The aim is to find the shear strain between [11-20] and [0001] at which the band gap of Si7SnC8 (P3m1) reaches 0.62 eV, within 0.02 eV. Calculations with LDA in SIESTA 5.4.2 are used to answer this. The atomic positions and cell shapes were optimized in advance with another method, PBE. Calculations are available only at the settings 0, +2.25, +4.5 and +6.75 %.

The search begins at 0 %, where the result is 0.82 eV.

First run: extreme setting, value too high. Only the settings on one side remain, so +4.5 % comes next. Result: 0.62 eV.

This meets the target of 0.62 eV within the tolerance, and the search concludes after two runs.